Calculations with PET-OMat-S in UPET were used to find the share of Ni replaced by Pt that brings the lattice parameter a of Al6Co2Ni3Cu (Pmm2) to 3.1271 Å within 0.0100 Å. The computed settings are restricted to 0, 33.3, 66.7 and 100 %.

At 0 %, the first calculation yields 2.8805 Å. An end setting was used first and its value is too low. Only one side is left to search, and 33.3 % comes next, with 2.9909 Å. From a straight line through the previous two runs, the target is expected at about 74 %. The next run was therefore made at 66.7 % and gives 3.0677 Å. The last two results, connected by a straight line, meet the target at about 93 %. At 100 %, the closest available setting, the result is 3.1204 Å. This is within the tolerance, and the search ends after four runs.